A crystal with a longitudinal speed of sound of 5.69 km/s, within 0.20 km/s, was sought among 14 crystals that contain zinc. The longitudinal speed of sound was calculated for one candidate after another with HISS in the unnamed plane-wave code. Below, each candidate is given with its mean atomic mass, which was known in advance.

<table>
<tr><th>candidate</th><th>structure</th><th>mean atomic mass (u)</th></tr>
<tr><td>Mg3ZnSi2</td><td>Pn-3m</td><td>32</td></tr>
<tr><td>Zn2Si</td><td>antifluorite</td><td>53</td></tr>
<tr><td>HfZn2SiO6</td><td>R3</td><td>43</td></tr>
<tr><td>ZnCd3Te4</td><td>P3m1</td><td>114</td></tr>
<tr><td>MgZnS2</td><td>P3m1</td><td>38</td></tr>
<tr><td>TiZn2GeO6</td><td>R3</td><td>35</td></tr>
<tr><td>Zn2SeO</td><td>P-4m2</td><td>56</td></tr>
<tr><td>Zn2AlAuTe4</td><td>I-42m</td><td>108</td></tr>
<tr><td>NaZn2AlTe4</td><td>I-42m</td><td>86</td></tr>
<tr><td>Zn2SiSnO6</td><td>R3</td><td>37</td></tr>
<tr><td>Zn3In3AsP2Te3</td><td>Cm</td><td>88</td></tr>
<tr><td>ZnS</td><td>wurtzite</td><td>49</td></tr>
<tr><td>Zn3In3As2PTe3</td><td>Cm</td><td>92</td></tr>
<tr><td>Zn2AlAgTe4</td><td>I-42m</td><td>97</td></tr>
</table>

Earlier results for crystals that contain zinc show that those with a higher mean atomic mass mostly have a lower longitudinal speed of sound, and this was used to guide the choice of candidates.

1. The search was started with Zn2SiSnO6, which gave 8.02 km/s.
2. The result exceeded the target, and NaZn2AlTe4, whose mean atomic mass was 86 u, was chosen for its higher mean atomic mass. It gave 3.62 km/s.
3. By a linear estimate through the last two results, the target lies at a mean atomic mass of about 63 u. Among the remaining candidates, Zn2SeO is closest, at 56 u, and gave 5.12 km/s.
4. A straight line through the last two results puts the target at a mean atomic mass of about 45 u. Of the candidates left, HfZn2SiO6 comes nearest (43 u), and it gave 7.38 km/s.
5. The last two results, joined by a straight line, reach the target at a mean atomic mass of about 53 u. The candidate nearest to this, Zn2Si (53 u), gave 5.07 km/s.
6. From a straight line through the last two results, a mean atomic mass of about 50 u would be needed. ZnS, with 49 u, is the closest of those left and gave 5.64 km/s.

The tolerance is met, so this is the crystal that was being looked for.